Among 10 crystals of space group P1, we seek a band gap of 3.3 eV, allowing a deviation of 0.1 eV. Calculations with revTPSS in VASP proceed one candidate at a time. Before these calculations, we relax the crystal structures with r2SCAN.

We know the mean atomic mass of all candidates in advance, as the table below shows.

```
candidate       mean atomic mass (u)
SiGe2Pb                         95.1
Si6Ge3Sn3N16                    34.5
Zn4AsPH2O10                     29.4
Si2GeC                          35.2
Zn4SiGeSn2N8                    44.5
ZnCd6HgSe8                      98.3
MgZn3Si2Ge2O12                  30.7
Si3GeSeN4O                      30.8
Mg3ZnSi2Ge2O12                  26.6
Rb2Au2I3Cl3                    105.2
```

The choice of the next candidate follows a trend seen in earlier results for crystals of space group P1: a higher mean atomic mass mostly comes with a smaller band gap. We begin with Si2GeC, which gives 0.0 eV. The value lies below the target. We therefore choose Mg3ZnSi2Ge2O12, with a lower mean atomic mass of 26.6 u, and obtain 3.3 eV. The crystal therefore satisfies the condition, and the search stops here.